Among 9 crystals of four elements, find one with an effective hole mass of 1.37 mₑ to within 0.05 mₑ. Each candidate needs its own r2SCAN calculation in GPAW 26.7.0.

The table shows the minimum direct gap for every candidate, taken from earlier calculations.

```
candidate   structure  minimum direct gap (eV)
SiGe2SnO8         P-1                    2.675
ZrTiPb2O6        Amm2                    3.115
Cs2CaV4O12     P4/mmm                    2.827
Li2AgPSe4       I-42m                    1.983
ZnCd2SeS2        Imm2                    1.556
Mg2HgC3N6        C2/m                    2.245
Sc2AlIn3N6       Amm2                    2.044
Si5Ge2PbC4         R3                    0.482
SnPb2Te2Se         Cm                    0.625
```

Earlier results for crystals of four elements show a pattern. Those with a larger minimum direct gap mostly have a larger effective hole mass. This guides our choice.

Start with Mg2HgC3N6. The calculated effective hole mass is 0.92 mₑ.

Too low. The next candidate should have a larger minimum direct gap. We take Cs2CaV4O12 (2.827 eV), which gives 2.75 mₑ.

The last two results, joined by a straight line, point to a minimum direct gap of roughly 2.388 eV. Next: SiGe2SnO8 (2.675 eV), result 1.37 mₑ.

SiGe2SnO8 meets the target with 1.37 mₑ. The search took three runs.